Among 10 crystals that contain gold, a crystal with a mean nearest-neighbour distance of 2.742 Å, within 0.030 Å, was sought. Candidates were calculated one after another with r2SCAN in the unnamed code.

The following table lists the known mean atomic mass of each candidate.

```
candidate           mean atomic mass (u)
LiAu5 (F-43m)                        165
InAu2BS4 (I-4)                        81
ZnGaAuSe3 (Cm)                        95
InAu6Sb (Pmm2)                       177
Mg2GaAuS4 (I-42m)                     55
CoAu5Sn6 (P-3m1)                     146
LuAu (CsCl type)                     186
CaCuAuSn2 (P2/m)                     108
Zn2CuAu (Heusler)                     98
Cs2AuBiI6 (P4/mmm)                   143
```

Earlier results for crystals that contain gold showed that those with a higher mean atomic mass mostly had a larger mean nearest-neighbour distance, and this guided the choice of candidates.

The search began with LuAu, which gave 3.035 Å.

Since the result was too high, the next candidate was chosen with a lower mean atomic mass. This was CoAu5Sn6 (146 u), which gave 2.740 Å.

This crystal met the target within the tolerance, which concluded the search after two runs.